Among 14 crystals of four elements, we looked for one with an effective electron mass of 0.19 mₑ, within 0.03 mₑ. The effective electron mass was calculated with PBEsol in SIESTA, candidate by candidate. We did not relax the structures here. That had been done earlier with PBE. Each candidate had a band gap from previous calculations. These values are listed below.

| candidate | band gap (eV) |
|---|---|
| Ga2B3P2N3 (Cm) | 1.0 |
| La2ScInO6 (P4/mmm) | 2.5 |
| Sc3Al3In2N8 (Pm) | 1.8 |
| BaSrZr2O6 (P4/mmm) | 3.1 |
| Al6Ga2P7N (Cm) | 0.5 |
| NaLaHf2O6 (Amm2) | 3.6 |
| Sr4Zr3SnO12 (P4/m) | 3.6 |
| Zn2Ga2CdO6 (R3m) | 0.4 |
| SrAl4PbTe8 (P422) | 1.4 |
| Sr3ZrSn2O9 (P-3m1) | 2.6 |
| NaNb2HO6 (R3) | 2.7 |
| YAl2BiO6 (R32) | 2.5 |
| TiPt2SnS8 (C2/m) | 0.3 |
| AlGa2InO6 (R3) | 2.3 |

For crystals of four elements, earlier data linked band gap and effective electron mass. A larger band gap mostly came with a larger effective electron mass. That guided which candidate we tried.

1. First came Sc3Al3In2N8. Its effective electron mass was 0.28 mₑ.
2. That was too high. So a crystal with a smaller band gap came next: SrAl4PbTe8, with 1.4 eV. It gave 0.27 mₑ.
3. Above the target. A crystal with a smaller band gap was needed. We took Ga2B3P2N3 (1.0 eV), which gave 0.39 mₑ.
4. The value for Ga2B3P2N3 went the wrong way. Band gap did not explain everything. We kept searching. Since the result is too high, the next candidate has a smaller band gap. It is Zn2Ga2CdO6, whose band gap is 0.4 eV. The calculation gives 0.13 mₑ.
5. A linear estimate placed the target at a band gap of about 0.5 eV. Among the remaining crystals, Al6Ga2P7N was closest at 0.5 eV. It came out at 0.18 mₑ.

This was the crystal we were looking for. The search stopped.